This part of the report searches for the biaxial strain in the (100) plane that gives Cd2SnO4 (Pbam) a strain normal to the plane of 1.2 %, within 0.2 %, based on calculations with PBEsol in the unnamed code. Only the settings -2.4, -1.2, +1.2 and +2.4 % were available for the runs.

The search begins at +1.2 %, where the result is -1.0 %.

Physics gives a clear hint here: a crystal that is stretched in a plane usually gets thinner across it. With the value too low, the next setting to try was -2.4 %, and it produced 2.2 %.

A linear estimate from the last two runs puts the target near -1.3 %, so I chose the nearest available setting, -1.2 %, where the result is 1.1 %.

As this falls within the allowed deviation from 1.2 %, the search stopped here, having taken three runs in total.